## Identifying a crystal with a given maximum zone-centre phonon frequency without LO shift among crystals that contain antimony

The target is a maximum zone-centre phonon frequency without LO shift of 955 cm⁻¹ ± 8 cm⁻¹. Among 9 crystals that contain antimony, candidates are calculated one by one using r2SCAN+D3(BJ) (VASP).

For each candidate, the volume per atom is available from earlier calculations and is given in the table below.

| candidate | structure | volume per atom (Å³) |
|---|---|---|
| InSb | zinc blende | 34.67 |
| BiSbTe3 | R3m | 33.82 |
| Sb4Te4SeS | P2/m | 30.32 |
| Al3InSb2As2 | Amm2 | 27.00 |
| Sb2Te3 | R-3m | 32.68 |
| AlBSbN | P-6m2 | 19.91 |
| Al2SbAs | P-4m2 | 25.72 |
| In3Sb2P | Imm2 | 31.25 |
| BiSbSe3 | R3m | 28.00 |

Candidates are ordered using a trend found earlier for crystals that contain antimony, in which a larger volume per atom mostly goes with a lower maximum zone-centre phonon frequency without LO shift.

The search starts with InSb: 179 cm⁻¹.

The result is too low. Next is a crystal with a smaller volume per atom: AlBSbN, with 19.91 Å³. It gives 957 cm⁻¹.

This crystal is therefore identified as the one sought, and no further candidates are examined.